At which biaxial strain in the (001) plane does the density of Hf2Au (I4/mmm) come to 14.65 g/cm³, within 0.02 g/cm³? I tried to answer this with PBE calculations in VASP. The settings available to me were limited to 0, +1.5, +3 and +4.5 %.

I began with +1.5 %, which gives 14.77 g/cm³. So far the value was too high. It is well established that stretching a crystal usually lowers its density, so the next setting to try was +3 %, and it gave 14.64 g/cm³. That is close enough to the target of 14.65 g/cm³, so the search ends after two runs.